Crystals that contain nitrogen: selecting by effective hole mass

Target: an effective hole mass of 0.37 mₑ, within 0.05 mₑ. Candidates: 13 crystals that contain nitrogen. Method: r2SCAN in GPAW 26.7.0, one calculation at a time. Structures: relaxed first with PBEsol, a separate method. From earlier calculations, the band gap is known for every candidate. It is listed below.

| candidate | band gap (eV) |
|---|---|
| ScGaN2 (R3m) | 2.7 |
| GaAlN2 (R3m) | 3.4 |
| YGa2InN4 (P-42m) | 1.3 |
| AlIn2N3 (R3) | 1.0 |
| Ga3In2N5 (C2) | 1.1 |
| GaInN2 (R3m) | 0.6 |
| ScInN2 (I-42d) | 2.3 |
| ZnGeN2 (R-3m) | 1.2 |
| Al3In2BN6 (P1) | 2.7 |
| Al2GaN3 (Immm) | 3.4 |
| ScAl2InN4 (P3m1) | 2.1 |
| YScGaN3 (P3m1) | 1.2 |
| Sc5AlN6 (Cm) | 1.1 |

Earlier results for crystals that contain nitrogen show a trend. Those with a larger band gap mostly have a larger effective hole mass. This guides the choice.

For YScGaN3, the first candidate, the calculation gives 0.68 mₑ. Since the result is too high, the next candidate has a smaller band gap. This is GaInN2, with 0.6 eV. Its result: 0.20 mₑ. The last two results define a straight line. It meets the target near a band gap of 0.8 eV. Closest left: AlIn2N3, at 1.0 eV, giving 0.40 mₑ. This meets the target: AlIn2N3, with 0.40 mₑ. It took three runs.